Finding the biaxial strain in the (100) plane that gives W4SeS7 (Cm) a chosen volume per atom

The task is to find the biaxial strain in the (100) plane at which the volume per atom of W4SeS7 (Cm) reaches 17.24 Å³, within 0.04 Å³. We answer this with PBE+D3(BJ) calculations in VASP 6.6.1. The workflow can run calculations only at -2.4, -1.6, -0.8 and 0 %.

A first run at 0 % yields 17.73 Å³. So far the result is too high, and stretching a crystal usually gives it more volume. The search therefore moves to -0.8 %, on the side that corrects this, and obtains 17.49 Å³. The linear estimate from the last two runs is about -1.63 %, so the next run is at -1.6 %, the nearest available setting. It gives 17.26 Å³. This meets the target within the tolerance, and the search is complete after three runs.